Search over pressure for a specified mean nearest-neighbour distance of ZnS (zinc blende)

For ZnS (zinc blende), the pressure is sought at which the mean nearest-neighbour distance equals 2.2942 Å to within 0.0020 Å. The mean nearest-neighbour distance is calculated with r2SCAN using GPAW. Only the settings 0, 2, 4 and 6 GPa were available for the calculations.

At 6 GPa, the result was 2.2790 Å. The present result is too low, and because pressure usually brings the atoms closer together, the appropriate side of the range is clear. The next run, at 4 GPa, returned 2.2940 Å. The target is thus met within the tolerance, and the search concludes.